# Matching a target defect formation energy within a set of yttrium vacancies

We have 17 yttrium vacancies and want the one with a defect formation energy of 9.103 eV, allowing 0.500 eV. The defect formation energy is calculated with r2SCAN in the unnamed code for one candidate at a time.

The following table shows the outward shift of the neighbours for all candidates, known from earlier calculations.

| candidate | crystal structure | defect | mean outward shift of neighbours (Å) |
|---|---|---|---|
| YAl2 | cubic Laves | Y vacancy, cell of 47 atoms | -0.01 |
| YNbO4 | P2/c | Y vacancy, cell of 23 atoms | 0.17 |
| LaYNi2C4 | Pmm2 | Y vacancy, cell of 31 atoms | 0.15 |
| Y3Sc2InP6 | P3m1 | Y vacancy (site 3 of 3), cell of 47 atoms | 0.05 |
| Y4TeSe2 | R-3m | Y vacancy (6-fold site), cell of 27 atoms | -0.04 |
| Y4Sn3 | I-43d | Y vacancy, cell of 27 atoms | -0.06 |
| YGa5Co | P4/mmm | Y vacancy, cell of 27 atoms | -0.15 |
| LaYAl2O6 | R32 | Y vacancy, cell of 39 atoms | 0.21 |
| YAlO3 | Imma | Y vacancy, cell of 39 atoms | 0.13 |
| LaY3O6 | P3m1 | Y vacancy (site 2 of 3), cell of 29 atoms | 0.20 |
| Y2CS | R-3m | Y vacancy, cell of 27 atoms | 0.14 |
| Y8C3N | R-3m | Y vacancy (next to 2 C and 1 N), cell of 23 atoms | 0.21 |
| YNbBe2Si2 | P-3m1 | Y vacancy, cell of 23 atoms | 0.01 |
| YIr2Si2 | I4/mmm | Y vacancy, cell of 24 atoms | 0.00 |
| Y2Al4FeGe2 | I4/mmm | Y vacancy, cell of 35 atoms | -0.05 |
| Y2BiO2 | I4/mmm | Y vacancy, cell of 24 atoms | 0.11 |
| Y3Sc4N7 | C2/m | Y vacancy (site 2 of 2), cell of 41 atoms | 0.16 |

We pick candidates with one trend in mind. In earlier results for yttrium vacancies, a larger outward shift of the neighbours mostly came with a higher defect formation energy.

First we calculate the Y vacancy in YNbBe2Si2 and obtain 5.046 eV.

That is too low, so the next candidate should have a larger outward shift of the neighbours: the Y vacancy in Y2BiO2, with 0.11 Å. It gives 7.768 eV.

A linear estimate gives an outward shift of the neighbours of about 0.16 Å for the target. The nearest remaining candidate is the Y vacancy in Y3Sc4N7 (0.16 Å), which gives 9.032 eV.

This is within the tolerance, so this crystal is the one we were looking for.